Aim: find the share of Sb replaced by As at which the lattice parameter a of GaAlSb2 (R3m) reaches 4.31 Å, within 0.02 Å. Calculations with PET-MAD-S 1.6 in UPET 0.3.1 answer this. The choice of setting is limited to 0, 12.5, 50, 75 and 100 %.

The first run, at 100 %, gives 4.01 Å.

Run 1 was at an end of the available range. The value was too low. The search continues on the one remaining side. Setting 50 % gives 4.18 Å.

The last two runs define a straight line. It meets the target near 12 %. The closest setting is 12.5 %, which gives 4.31 Å.

The target 4.31 Å is met within the tolerance. The search ends here.